## The work function of films that contain copper and the search for a target value

The aim is to find which of 12 films that contain copper has a work function of 5.622 eV, within 0.050 eV. The work function is calculated for one candidate at a time with PBE in GPAW. The table below lists the mean nearest-neighbour distance of every candidate, taken from earlier calculations.

```
candidate	crystal structure	film	mean nearest-neighbour distance (Å)
Al3CuAg(11-20)	P3m1	6.4 Å	2.5661
Co3Cu2(111)	–	10 Å, Cu at the surface	2.4427
TlCu2Te2(101)	I4/mmm	7.8 Å	2.6805
CuPtSn2(010)	Pnnm	7.1 Å	2.6499
Cu3Pt(111)	Cu3Au type	8.6 Å	2.6091
CoCu2Ag(110)	P4/mmm	7.6 Å	2.5004
TaCu(11-20)	R-3m	9.8 Å	2.6406
BaCoCuAs2(100)	I-4m2	4.1 Å	2.4761
LiIn4Cu(100)	I422	10.1 Å	2.7410
CuO(101)	P4_2/mmc	5.1 Å	1.8726
CoCu(100)	C2/m	16.5 Å	2.4498
NiCuRu(110)	I4mm	7.3 Å	2.4785
```

The next candidate was chosen using a trend from earlier results for films that contain copper: a larger mean nearest-neighbour distance mostly goes with a smaller work function.

For the first candidate, TaCu(11-20), the result is 3.764 eV.

This is too low, so a crystal with a smaller mean nearest-neighbour distance is next: CuO(101), whose mean nearest-neighbour distance is 1.8726 Å. It gives 5.607 eV.

This is within the tolerance, and the search ended after two runs with this crystal.